**Exercise: screening films that contain sulfur for a target electron affinity**

There are 17 candidates, all of them films that contain sulfur. We want one with an electron affinity of 4.972 eV, accurate to 0.100 eV. The calculations use HSE06@PBE, run in GPAW 26.7.0. The crystal structures were relaxed beforehand with PBEsol.

Earlier calculations give the band gap of each candidate. The table below lists these values.

```
candidate          crystal structure    film  band gap (eV)
BiSI(010)                       Pnma   4.2 Å           3.03
MgZn3Se2S2(11-20)               P3m1   9.8 Å           3.31
Na3LiS4(11-20)                 P-6m2   8.6 Å           2.38
MgZn3S4(100)                  Pmn2_1   9.6 Å           3.94
PbSnS2(10-10)                   R-3m   8.3 Å           0.88
Pb6SeS5(10-10)                 P-3m1   7.3 Å           1.50
AlAgS2(11-20)                   P3m1  15.7 Å           2.60
InTlS2(11-20)                   R-3m   7.7 Å           1.67
CdHgS2(100)                   Pmn2_1   8.3 Å           2.24
Pb6TeSe2S3(100)                 C2/m  19.2 Å           0.61
LiNbS3(11-20)                    R-3   9.2 Å           1.75
LiInS2(11-20)                    R3m   7.5 Å           3.50
LiGaSeS(100)                  Pmn2_1   9.7 Å           2.95
In2S3(0001)                     R-3c  11.7 Å           1.69
Zn3HgS4(11-20)                  P3m1   5.8 Å           3.18
MgS(001)                   rock salt  12.9 Å           3.83
Zn2TeS(11-20)                   P3m1   4.0 Å           3.88
```

Earlier results for films that contain sulfur show a trend. Those with a larger band gap mostly have a smaller electron affinity. We use this to guide the choice.

The first candidate is In2S3(0001). Its electron affinity comes out as 5.705 eV. This is too high. So we choose a crystal with a larger band gap: AlAgS2(11-20), with 2.60 eV. It gives 3.901 eV. The linear estimate gives a band gap of 2.06 eV. The best match left is CdHgS2(100), at 2.24 eV. The calculation gives 4.285 eV. This is too low. So we choose a crystal with a smaller band gap: LiNbS3(11-20), with 1.75 eV. It gives 4.972 eV. This lies within the tolerance. The search therefore stops at this crystal.